The task is to identify, among 11 films that contain indium, a crystal whose surface energy equals 0.967 J/m² within 0.040 J/m². Calculations are performed with PET-OMat-S in UPET for one candidate at a time.

The table below gives, for each candidate, the mean nearest-neighbour distance obtained in earlier calculations.

```
candidate          crystal structure    film  mean nearest-neighbour distance (Å)
YScInN3(010)                    Imm2   4.7 Å                               2.2578
InBi(110)                zinc blende   9.7 Å                               2.9639
GaIn4As3P2(11-20)                R3m   6.3 Å                               2.5603
AlInSbAs(11-20)                  R3m   6.6 Å                               2.5673
Sc3In2N5(100)                   C2/m  18.7 Å                               2.2172
AlGaInP3(010)                     Cm   7.9 Å                               2.3906
ScIn2N3(100)                  Cmc2_1   5.3 Å                               2.0890
AlIn2As3(11-20)                 P3m1   6.3 Å                               2.5644
Li3In2(10-11)                   R-3m   7.8 Å                               2.8805
ZnInAgTe3(010)                    Cm   6.7 Å                               2.6904
Ga2InAsP2(100)                  Imm2   6.1 Å                               2.4199
```

Since earlier results for films that contain indium show a lower surface energy mostly accompanying a larger mean nearest-neighbour distance, this relation serves as a guide in the search.

We begin with AlInSbAs(11-20), and the calculation gives 0.505 J/m². To raise the value toward the target, a crystal with a smaller mean nearest-neighbour distance is chosen next: AlGaInP3(010), at 2.3906 Å, which gives 0.712 J/m². The straight line through the last two results hits the target near 2.1729 Å in mean nearest-neighbour distance. Of the crystals left, Sc3In2N5(100) is nearest, with 2.2172 Å. It comes out at 2.081 J/m². Because the last result is too high, we move to YScInN3(010), whose mean nearest-neighbour distance of 2.2578 Å is larger. The calculation yields 0.815 J/m². With the target set at 0.967 J/m², the computed values and the rule behind the search indicate that the crystal sought should have a mean nearest-neighbour distance somewhere between 2.2172 Å and 2.2578 Å. None of the untried candidates lies in that range, so the search ends after four runs. The result that came nearest was 0.815 J/m², obtained for YScInN3(010).